### Adjusting isotropic strain to reach a specified pressure in GeS2 (2H-MoS2 type)

For GeS2 (2H-MoS2 type), the isotropic strain is varied until the pressure comes to -3.7 GPa, within 0.7 GPa. The calculations use PBE+D3(BJ) in the unnamed plane-wave code. The available settings are -4.6, -1.15, +0.85, +1.14 and +2.35 %, and runs at any other setting are not possible.

The first run, at -4.6 %, gives 13.5 GPa. The current value is too high. Since compressing the lattice raises the pressure, the next run uses +0.85 %, which gives -1.6 GPa.

From the last two runs, a linear estimate gives roughly +1.61 %. The closest setting that can be used is +1.14 %. It yields -2.2 GPa. The last two results, joined by a straight line, reach the target at about +1.86 %. At +2.35 %, the nearest available setting, the result is -4.0 GPa. That meets the target of -3.7 GPa. Search complete.